The goal is the biaxial strain in the (0001) plane that brings the mean nearest-neighbour distance of NaYSe2 (R-3m) to 2.8684 Å, within 0.0010 Å. We calculate with PET-OMAD-S in UPET. Runs exist only at the following settings: -2.4, -1.6, -0.8 and 0 %.

The first run, at 0 %, gives 2.8855 Å.

The value so far is too high. Since stretching a crystal usually moves its atoms apart, the search moves to -1.6 %, which gives 2.8687 Å.

This lies within the tolerance, so the search stops.